The question is which of 11 crystals of space group Immm that contain copper comes within 0.03 states/eV per atom of a density of states near the Fermi level of 0.71 states/eV per atom. Calculations with PBEsol in SIESTA 5.4.2 check one candidate at a time.

From earlier calculations, the candidates have the following volumes per atom:

```
candidate	volume per atom (Å³)
NiCu2Ru2	12.101
Ca2CuO3	12.278
CuPb2O3	14.800
Li2CuO2	9.878
NiCu2	10.889
NiCu2Rh2	12.170
Al2CuAg2	15.242
Ba2CuO3	16.741
Co2NiCu2	10.691
Fe2NiCu2	11.086
Sr2CuO3	14.315
```

Among crystals of space group Immm that contain copper, earlier results show that a larger volume per atom mostly goes with a lower density of states near the Fermi level. This guides the choice.

The first candidate is Sr2CuO3, with a density of states near the Fermi level of 0.12 states/eV per atom. Since the value is too low, we choose Fe2NiCu2, whose volume per atom is smaller at 11.086 Å³. Its result is 0.70 states/eV per atom. This crystal meets the target of 0.71 states/eV per atom. The search ends after two runs.